Our target is a mean nearest-neighbour distance of 1.8958 Å for SiC (zinc blende), with a tolerance of 0.0006 Å. The quantity to vary is the biaxial strain in the (001) plane. Calculations are done with Tersoff in LAMMPS. Runs are possible only at the settings -0.5, 0, +0.5 and +1 %.

Step 1: run at 0 %. The value is 1.8876 Å.

Physics helps here: stretching a crystal usually moves its atoms apart. The current value is too low. So we move to +1 %. Its result is 1.8956 Å. The tolerance is met. The search took two runs.